**Matching of a target density within a set of crystals that contain copper**

A density of 3.0 g/cm³, within 0.2 g/cm³, is sought among 11 crystals that contain copper. For this purpose, the candidates are calculated individually with GPAW at the PBEsol level.

The candidates are listed below together with their mean atomic masses, which are known in advance.

```
candidate,structure,mean atomic mass (u)
CuSnO3,C2/m,46.05
Al6CoCu2,P-3m1,38.66
CuCrO2,C2/m,36.88
Co3Cu2,C2/m,60.78
MnCuSb,I-4m2,80.08
Nb2CuBiO6,Pmm2,55.43
Cu5Ir,R-3m,84.99
CuAu3Si4,P2/m,95.85
Al3Cu5,Cmmm,49.83
Na2CuCl3,P-3m1,35.98
KCuTe,P4/nmm,76.75
```

Earlier results for crystals that contain copper show that those with a higher mean atomic mass mostly have a higher density. This was used to guide the choice of candidates.

The first candidate is Co3Cu2, for which a density of 9.3 g/cm³ is obtained. As the value exceeds the target, a candidate with a lower mean atomic mass is chosen, namely CuCrO2 (36.88 u), which yields 5.8 g/cm³. With the result above the target, Na2CuCl3 is selected next for its lower mean atomic mass of 35.98 u. This yields 3.1 g/cm³. This is within the tolerance of the target, 3.0 g/cm³, and this crystal is therefore identified as the one sought. The search ended after three runs.